# Adjusting the strain along [001] under uniaxial stress to set the uniaxial stress of SrCu2O2 (I4_1/amd)

For SrCu2O2 (I4_1/amd), the aim was to find the strain along [001] under uniaxial stress at which the uniaxial stress came to -1.48 GPa, to within 0.30 GPa. This was done by calculations with PET-OMAD-S, using UPET 0.3.1. No settings other than -2, -1, +1 and +2 % could be used for the runs.

Starting at +2 %, the calculation gave 2.34 GPa.

Because more stretching needs more tensile stress, and the value up to this point was too high, -1 % was taken as the next setting. It yielded -1.35 GPa. This lay within the tolerance of the target, and the search ended there after two runs.